**Search among point defects in crystals that contain selenium for a target change in volume per atom**

Sought: a crystal among 8 point defects in crystals that contain selenium whose change in volume per atom is 0.777 %, within 0.070 %. The change in volume per atom is obtained with r2SCAN+D3(BJ) in VASP, for one candidate at a time.

For each candidate, the distance to the site's neighbours had already been calculated. These values are collected in the table below.

```
candidate,crystal structure,defect,mean distance to neighbours (Å)
HfSn4Se10,P-3m1,8.33% Bi,2.839
Bi4Se3,R-3m,"Te-doped, cell of 28 atoms",3.052
Mo2SeS3,P2_1/m,"Te-doped, cell of 24 atoms",2.693
WMoSe2S2,P3m1,"Br-doped, cell of 36 atoms",2.641
Ga2Tl2TeSe3,R3m,16.7% Sb,2.607
Ga8Te3Se5,P3m1,6.67% Sb,2.594
Pt2SnSe6,P-3m1,16.7% Sb,3.019
PtSe2,CdI2 type,"Ga-doped, cell of 27 atoms",2.557
```

The choice was guided by earlier results for point defects in crystals that contain selenium, in which the change in volume per atom is mostly larger where the distance to the site's neighbours is larger.

Ga8Te3Se5 with 6.67% Sb is calculated first. A change in volume per atom of 0.501 % is obtained.

With the result too low, Br-doped WMoSe2S2 is taken next, as its distance to the site's neighbours of 2.641 Å is larger. It gives 0.766 %.

The target 0.777 % is thereby met, so this crystal was taken as the one looked for.